For WMoSe2S2 (Pm), we look for the biaxial strain in the (001) plane that brings the effective electron mass to 0.840 mₑ, within 0.007 mₑ. Each setting is calculated with GFN1-xTB, using tblite. Only the following settings can be run: -1.5, -1, -0.5 and 0 %.

At -1.5 % the result is 0.705 mₑ. Next run: -1 %, which gives 0.748 mₑ. It was chosen because the first run used a setting at one end of the range and gave too low a value, so all remaining candidates lie on one side. The linear estimate from the last two runs is about +0.07 %. The nearest setting that can be used is 0 %. It gives 0.845 mₑ. Since this lies within the tolerance, the setting is accepted and the search ends.